**Setting the biaxial strain in the (001) plane to match a wanted strain normal to the plane for Ba2Mn2BiSb3 (Immm)**

We want to find the biaxial strain in the (001) plane at which Ba2Mn2BiSb3 (Immm) has a strain normal to the plane of -1.4 %, give or take 0.3 %. The runs use PBE in VASP. The set of settings that can be run is fixed to -3, -1.5, +1.5 and +3 %.

Running at -3 % first, we obtain 2.7 %. The current result is too high. It is known that a crystal that is stretched in a plane usually gets thinner across it, so the search continues with +1.5 %. This gives -1.4 %. That is close enough to -1.4 %, and the search ends after two runs.